At what pressure does ZrTi6PtSi8 (Pm) have a density of 5.721 g/cm³, within 0.010 g/cm³? Calculations with r2SCAN in VASP answer this. Calculations are available only at the following settings: 0, 2.5, 5 and 7.5 GPa.

A first calculation at 0 GPa returns 5.466 g/cm³.
The value so far is too low. Since pressure raises the density, the next setting is 5 GPa, on the side this points to. It gives 5.645 g/cm³.
The last two runs, joined by a straight line, point to roughly 7.1 GPa. 7.5 GPa is the closest setting available and yields 5.726 g/cm³.
Here the result is close enough to 5.721 g/cm³ to fall within the tolerance, which ends the search.

The runs described above are listed below in the order in which they were made.

| pressure (GPa) | density (g/cm³) |
|---|---|
| 0 | 5.466 |
| 5 | 5.645 |
| 7.5 | 5.726 |